# Finding the biaxial strain in the (10-10) plane that gives Se (P3_221) a chosen volume per atom

At which biaxial strain in the (10-10) plane does Se (P3_221) reach a volume per atom of 24.076 Å³, within 0.020 Å³? We answer this with PBE+D3(BJ) calculations in VASP. Only the settings -3.6, -2.4, -1.2 and 0 % are available for runs.

The first run, at 0 %, gives 24.431 Å³.

The value so far is too high. Since stretching a crystal usually gives it more volume, the next run uses -2.4 %, which gives 24.089 Å³.

Since this falls within the tolerance, no further run is needed.